# Biaxial strain in the (0001) plane required for a target density in NbVC2 (P-6m2)

Question: at which biaxial strain in the (0001) plane does the density of NbVC2 (P-6m2) reach 7.138 g/cm³, within 0.010 g/cm³? The answer is obtained from PBEsol calculations in VASP 6.6.1. Calculations are available only at -3, -2, -1 and 0 %.

The search begins at 0 % with a result of 7.066 g/cm³. The result is too low. The next setting, -1 %, was taken on the side indicated by the fact that stretching a crystal usually lowers its density. It gave 7.139 g/cm³. This is within the tolerance of the target, and the search ends.